Finding the biaxial strain in the (001) plane that gives Li2Se (antifluorite) the mean nearest-neighbour distance we want

The question was at which biaxial strain in the (001) plane the mean nearest-neighbour distance of Li2Se (antifluorite) reaches 2.581 Å, within 0.001 Å. I answered it with PBEsol calculations in Quantum ESPRESSO 7.5. Runs are possible at 0, +0.5, +1 and +1.5 % and at no setting in between.

At 0 %, the first result was 2.575 Å. With the current value too low, and given that stretching a crystal usually moves its atoms apart, the sensible next step was +0.5 %. It produced 2.581 Å. That was close enough, so the search ended after two runs.